To find which of 13 crystals that contain titanium reaches an elastic constant C44 of 101.13 GPa (within 4.00 GPa), candidates were run one by one with PET-MAD-S 1.6+D3(BJ) in UPET. For each candidate, the volume per atom is already known from earlier calculations:

```
candidate           structure  volume per atom (Å³)
Ti2Pt2SiGe              P-4m2                  16.9
TiSi4C5                   R3m                  10.8
Ba2TiPbO6               Fm-3m                  14.1
Ti2PdPtSiGe             P-4m2                  16.8
TiAsCl                   P3m1                  20.6
TiSnS4                    I-4                  25.7
Rb4TiPtH12              P-3m1                  15.3
HfTiS4                    I-4                  26.2
TiSnO3                   P4mm                  13.1
TiPbCl6                    R3                  27.6
TiO2                     Pa-3                   9.5
PbTiO3       cubic perovskite                  12.1
TiSn3Se4S4               P3m1                  23.5
```

As earlier results for crystals that contain titanium show, a larger volume per atom usually means a lower elastic constant C44. Candidates are chosen with this in mind. TiSn3Se4S4 was calculated first and gives 9.55 GPa. The value is below target. A smaller volume per atom should help, so TiSi4C5 (volume per atom 10.8 Å³) was run next and gives 94.60 GPa. The next choice follows a straight line through the last two results, which reaches the target at a volume per atom near 9.8 Å³. Nearest remaining is TiO2 (9.5 Å³), with 101.21 GPa. The crystal meets the requirement, so no further candidates are checked. Total: three runs.